## The volume per atom across crystals that contain selenium and the search for a target value

Which of 9 crystals that contain selenium has a volume per atom of 26.1 Å³, within 0.5 Å³? The volume per atom is calculated for one candidate at a time with PBEsol in GPAW 26.7.0.

The table below lists the known mean atomic mass of every candidate.

```
candidate   structure  mean atomic mass (u)
AgBiSe2        P4/mmm                 118.7
LiZr2BiSe6       Pmm2                  87.2
FeCo8Se6S2     I4/mmm                  62.7
CsLaTi2Se6      P-6m2                  84.1
Be2SeS          P-4m2                  32.3
Zn2InCuSe4      I-42m                  78.1
Au2GeSe3           Cm                 117.2
FeSeS          Pmn2_1                  55.6
YCuSe2         P2_1/c                  77.6
```

Earlier results for crystals that contain selenium show that those with a higher mean atomic mass mostly have a larger volume per atom. This tendency guides the choice among the candidates.

1. A first calculation for Zn2InCuSe4 yields 23.2 Å³.
2. The result lies below the target. Moving to a higher mean atomic mass, we calculate LiZr2BiSe6 (mean atomic mass 87.2 u) and find 28.4 Å³.
3. From the last two results, a linear estimate suggests a mean atomic mass of about 83.2 u. We therefore calculate CsLaTi2Se6, whose mean atomic mass of 84.1 u is the closest left, and obtain 23.9 Å³.

For the wanted crystal, the guiding rule and the computed results point to a mean atomic mass in the range from 84.1 u to 87.2 u. None of the candidates not yet tried lies within that range, and so the search stops after the three runs. The nearest value we obtained was 23.9 Å³, for CsLaTi2Se6.